We determine the pressure at which the elastic constant C12 of CdTe (zinc blende) reaches 51.1 GPa to within 1.0 GPa, using PBEsol calculations performed with VASP 6.6.1. The set of settings at which runs were possible comprises 0, 1.5, 3 and 4.5 GPa and no others.

A first calculation is made at 0 GPa, giving 35.8 GPa. A result that is too low at the outermost setting leaves only one direction open. The subsequent run therefore used 1.5 GPa, for which the value was 43.2 GPa.

The straight line through the preceding two runs meets the target at roughly 3.1 GPa. At the nearest available setting, 3 GPa, the result is 50.6 GPa. The value thus meets the target of 51.1 GPa within the stated tolerance, and the search ends here after three runs.